### Finding the share of N replaced by C that gives AlN (wurtzite) a chosen lattice parameter a

Here we want to know what share of N replaced by C brings the lattice parameter a of AlN (wurtzite) to 3.136 Å, within a tolerance of 0.001 Å. Each step is a calculation with PBEsol using GPAW. In this tutorial, the only settings we can run are 0, 4.17, 6.25 and 12.5 %.

Our first try is at 12.5 %, and it gives 3.149 Å. At this point the search has one direction open: the first run used an end setting and its value was too high. So 6.25 % is next, and it gives 3.144 Å. Since the last step helped but did not go far enough, we continue to 0 %, which yields 3.121 Å. Next, we draw a straight line through the last two points. It meets the target near 4.1 %, so we run at 4.17 %, the closest setting, and get 3.136 Å. Since this lies within the tolerance, no further runs are needed.